For C (diamond), we look for the biaxial strain in the (111) plane that gives an in-plane stress of -7.9 GPa, to within 1.0 GPa. Each run is an AIREBO calculation in LAMMPS. Only the settings -1, -0.5, +0.5 and +1 % are open to calculation, and no values in between can be tried.

At -1 %, the starting point, the result is -15.0 GPa. So far the value is too low. Physics gives a clear hint here: more stretching needs more tensile stress. Following that hint, we move to -0.5 % and obtain -7.3 GPa. We have our answer: -0.5 %, giving -7.3 GPa. It took two runs to get there. Between the runs, interpolation gives about -0.539 % as the setting for exactly -7.9 GPa.